The question was which strain along [010] under uniaxial stress brings the transverse strain of AlIn5As6 (Cm) to −0.554 %, give or take 0.060 %. I answered it with PET-OMAD-S runs in UPET. Keep in mind that the settings are limited to -2, -1, +1 and +2 %.

The first run, at +1 %, gave −0.282 %. We are too high at this point. It is known that a crystal that is stretched in one direction usually shrinks across it. That points to +2 %, which gives −0.578 %. So +2 % does it, with −0.578 %. In total I needed two runs. Interpolating between runs, exactly −0.554 % would be reached at about +1.92 %.